The aim of this numerical experiment is to find, among 16 crystals that contain lead, one whose formation energy is −2.44 eV/atom within 0.10 eV/atom. The formation energy is calculated with PBEsol in Quantum ESPRESSO 7.5, one candidate at a time. Values of the volume per atom from earlier calculations are available for all candidates and are listed below.

| candidate | structure | volume per atom (Å³) |
|---|---|---|
| Pb5Te4Se | I4/mmm | 32.4 |
| Y3PbS4 | Pm-3m | 21.6 |
| CaTi2PbO6 | Cmcm | 11.6 |
| La2MgPb | P6_3/mmc | 30.2 |
| SiPbSb2 | P3m1 | 32.0 |
| LaAl2Pb2 | P-3m1 | 27.6 |
| MgPb3S4 | Pm-3m | 24.1 |
| BaPb2S3 | P-3m1 | 27.8 |
| ZrPb2O4 | I4/mmm | 15.5 |
| CsRbPbI5Br | Imm2 | 41.8 |
| LiPbF3 | cubic perovskite | 11.4 |
| Hg5PbSe3S3 | Cm | 28.1 |
| ZrTiPb2O6 | Fm-3m | 13.0 |
| Hf2GePbO6 | P4/mmm | 13.7 |
| ScPb2PS6 | Fm-3m | 20.4 |
| SrZrVPbO6 | F-43m | 12.6 |

Since earlier results for crystals that contain lead show a higher formation energy mostly accompanying a larger volume per atom, this relation serves as a guide in the search.

We begin with SrZrVPbO6, and the calculation gives −2.66 eV/atom. To raise the value toward the target, a crystal with a larger volume per atom is chosen next: Hf2GePbO6, at 13.7 Å³, which gives −2.41 eV/atom. The crystal therefore matches the target within the tolerance and is the one the search was looking for.